The aim is to set the biaxial strain in the (001) plane so that Ba2BiSbO6 (Fm-3m) reaches a minimum direct gap of 2.40 eV, to within 0.01 eV. Calculations with PBEsol+D3 in SIESTA are used for this. Runs are only possible at -1.2, 0, +1.2 and +2.4 %.

The first run is at 0 %. It gives 2.52 eV.

The value is above the target. To find out which way to move, we add a run at -1.2 %. This gives 2.58 eV.

A linear estimate from the last two points puts the target near +2.4 %. We run at +2.4 %, the closest setting on offer, and get 2.40 eV.

The result falls within the tolerance. No further runs are needed.